# Finding a target formation energy among crystals of space group C2/m

Search among 10 crystals of space group C2/m for a formation energy of -0.9626 eV/atom, within 0.0700 eV/atom. Each formation energy is calculated separately, with PBE in VASP 6.6.1. We start from known values. Earlier calculations give the following mean nearest-neighbour distance for the candidates:

```
candidate	mean nearest-neighbour distance (Å)
Pb3TeSe2	3.125
TiNb3Se8	2.553
Al2FeRuO6	1.872
MnCdTe2	2.905
AlGaCu2O4	1.900
GaInSb2	2.949
HfRuPb2O6	2.139
Ge3Sn	2.543
Zr2Hf3C5	2.328
Sb4Te3S3	2.817
```

Earlier results for crystals of space group C2/m show a trend. Those with a larger mean nearest-neighbour distance mostly have a higher formation energy. This guides the choice.

1. First candidate: TiNb3Se8, giving -0.7411 eV/atom.
2. Since the result is too high, the next candidate has a smaller mean nearest-neighbour distance. This is Zr2Hf3C5, with 2.328 Å. Its result: -0.9755 eV/atom.

That is close enough to -0.9626 eV/atom. This crystal is the answer.